The task is to find which of 9 crystals of space group R-3m has an effective hole mass of 0.69 mₑ, within 0.03 mₑ. The effective hole mass is computed with r2SCAN in the unnamed code, one candidate at a time. From earlier calculations, the band gap of each candidate is already known:

| candidate | band gap (eV) |
|---|---|
| Cu3AgO2 | 0.9 |
| Na4HgSb2 | 1.0 |
| RbKSn2O3 | 1.4 |
| HgPb3Se4 | 0.5 |
| LiScO2 | 4.3 |
| Sc2AlInN4 | 1.8 |
| BaHgS2 | 2.7 |
| LiAlO2 | 7.5 |
| YGaN2 | 1.9 |

Among crystals of space group R-3m, a larger band gap has mostly gone with a larger effective hole mass in earlier results, and this guides which candidate to try next.

We start with LiAlO2. It gives 1.74 mₑ. That is above the target, so the next candidate should have a smaller band gap: YGaN2, whose band gap is 1.9 eV. It gives 0.71 mₑ. That meets the requirement, and this crystal is the one the search was after. The search took two runs.